## Finding the strain along [100] under uniaxial stress at which Ga (Cmce) reaches a given uniaxial stress

At what strain along [100] under uniaxial stress does the uniaxial stress of Ga (Cmce) reach −0.9 GPa, to within 0.1 GPa? We answer this with calculations using r2SCAN in the unnamed code. Only the settings -1, -0.5, +0.5 and +1 % are open to calculation, so the search proceeds over this list alone.

Starting at +1 %, we find 0.4 GPa.

So far the value is too high. Since more stretching needs more tensile stress, the next setting should lie on the side that corrects this, and we therefore try +0.5 %, which gives 0.3 GPa.

That moved towards the target without reaching it, so the next run goes on to −1 % and yields −0.9 GPa.

This meets the target: at −1 % the value is −0.9 GPa, after three runs in all.